We need the biaxial strain in the (001) plane that brings the volume per atom of HfSiO4 (I-4m2) to 11.10 Å³, within 0.02 Å³. Runs are made with LDA in VASP. The calculations cover -1.5, -0.75, 0, +0.75 and +1.5 %. No other settings are available.

The first run is at 0 %. It gives 11.00 Å³. The value so far is too low. Since stretching a crystal usually gives it more volume, the next setting is +0.75 %. It gives 11.09 Å³. This falls within the tolerance, and the search is done.